Among 13 crystals that contain strontium, we look for one with a refractive index of 1.697, to within 0.030. Each candidate is calculated in turn, with PBEsol in VASP 6.6.1.

Earlier calculations give us the minimum direct gap of every candidate, listed below.

| candidate | minimum direct gap (eV) |
|---|---|
| Sr2ScTaO6 (P4/mmm) | 1.396 |
| Sr2PtSO6 (C2/m) | 2.112 |
| K2SrTa2O7 (I4/mmm) | 2.444 |
| BaSrF4 (P4/nmm) | 6.805 |
| Sr2TaBiO6 (Pmm2) | 2.129 |
| KSrGeO3F (P-6m2) | 2.734 |
| SrSnO3 (Imma) | 1.922 |
| SrHF (half-Heusler) | 4.542 |
| SrO2 (Cmcm) | 2.886 |
| SrZnNF (P4/nmm) | 1.348 |
| SrMgF4 (P4/nmm) | 5.840 |
| Ba2SrSeO6 (Fm-3m) | 2.663 |
| SrLaTiAlO6 (F-43m) | 2.865 |

We can use a trend from earlier results. For crystals that contain strontium, the refractive index is mostly lower where the minimum direct gap is larger.

Starting with SrLaTiAlO6, we get 2.288. Above the target, so we choose BaSrF4, whose minimum direct gap of 6.805 eV is larger, and obtain 1.535. A linear estimate from the last two results points to a minimum direct gap of roughly 5.957 eV. The closest remaining candidate is SrMgF4, at 5.840 eV, which gives 1.505. SrMgF4 does not follow the rule of thumb, as its result lies further from the target. So the minimum direct gap alone does not settle it, and we continue. Since the result is below the target, we pick SrHF, with a smaller minimum direct gap of 4.542 eV. Result: 1.681. That is within the tolerance, so the search is over.